Goal: find the share of Mg replaced by Cd that brings the band gap of KMgF3 (cubic perovskite) to 3.0 eV, give or take 0.2 eV. Method: PBEsol, code: GPAW. Calculations can be done at 0, 33.3, 66.7 and 100 %, and at no other setting.

The first run, at 66.7 %, gives 4.0 eV. We are above the target and do not yet know which way to move. So the next run is at 33.3 %, which gives 5.3 eV. Drawing a straight line through the last two points puts the target near 92 %. So we go to 100 %, which gives 2.9 eV. That meets the target of 3.0 eV within the tolerance, so no further runs are needed.